# SeS (P2): adjusting pressure to reach a given band gap

The aim is to find the pressure at which SeS (P2) has a band gap of 0.457 eV to within 0.030 eV, using PBE+D3(BJ) in GPAW 26.7.0. Calculations can only be run at the following settings: 0, 1.5, 3 and 4.5 GPa.

The run at 0 GPa comes out at 0.846 eV. Starting from an extreme setting gave a value above the target. That leaves only the settings on one side, and 1.5 GPa comes next, at 0.619 eV. Linearly, the target should lie near 2.6 GPa. The closest setting available is 3 GPa, and it gives 0.446 eV. That falls within the tolerance, which ends the search after three runs.

For reference, the table below gives every run in the order it was made.

```
pressure (GPa)  band gap (eV)
0                       0.846
1.5                     0.619
3                       0.446
```